The strain along [111] under uniaxial stress required for SrTi2PbO6 (Fm-3m) to have a transverse strain of 0.39 %, within a tolerance of 0.04 %, is found through a series of PET-OMAD-S calculations in UPET 0.3.1. Runs can be carried out at -1.5, -0.75, +0.75 and +1.5 %, and at no other setting.

The opening run is made at -0.75 % and gives 0.19 %.

Physical reasoning fixes the next step. The present value is too low, and a crystal that is stretched in one direction usually shrinks across it, so the search continues with -1.5 %, giving 0.39 %. This is within the tolerance, and the search ends after two runs.